Using the share of Ag replaced by Na to reach a target lattice parameter c for AlAg2BS4 (I-4)

Using PBEsol in VASP, we will search for the share of Ag replaced by Na at which the lattice parameter c of AlAg2BS4 (I-4) comes to 5.6640 Å, allowing a deviation of 0.0300 Å. For this question, the allowed settings are 0, 25, 50, 75 and 100 %. A run at any other setting is not possible.

To begin, a run at 75 % yields 6.0140 Å.

Since the result is too high and a single run cannot show the direction, we try 25 % next, which gives 5.5566 Å.

Between 25 % and 75 % the result crosses the target. A run at 50 %, inside that range, gives 5.6652 Å.

Since this lies within the tolerance, no further runs are needed.